### The minimum direct gap of crystals of space group R-3 that contain oxygen: looking for a target value

Which of 13 crystals of space group R-3 that contain oxygen has a minimum direct gap of 2.754 eV, within 0.200 eV? To find out, the minimum direct gap was calculated for one candidate after another with r2SCAN in VASP. Values of the formation energy from earlier calculations are available for all the candidates and are listed in the table.

| candidate | formation energy (eV/atom) |
|---|---|
| Ca3WO6 | -3.09 |
| CaHgC2O6 | -1.75 |
| KSbO3 | -1.84 |
| In6WO12 | -1.96 |
| MgSnB2O6 | -2.55 |
| VAgO3 | -1.86 |
| TaPb2BiO6 | -1.93 |
| TiTeH2O6 | -1.51 |
| La2MgSiO6 | -3.50 |
| VAuO3 | -1.57 |
| Mg6WTeO12 | -2.60 |
| VCuO3 | -1.96 |
| LaSn2BiO6 | -1.74 |

Previous results indicate that, for crystals of space group R-3 that contain oxygen, those with a higher formation energy tend to have a smaller minimum direct gap. I used this to select the candidates.

First, TaPb2BiO6 was calculated, and the result is 2.303 eV. The result falls short of the target, so In6WO12 was chosen for its lower formation energy (-1.96 eV/atom). It gives 2.725 eV. This is within the tolerance, so this crystal is the one that was being looked for.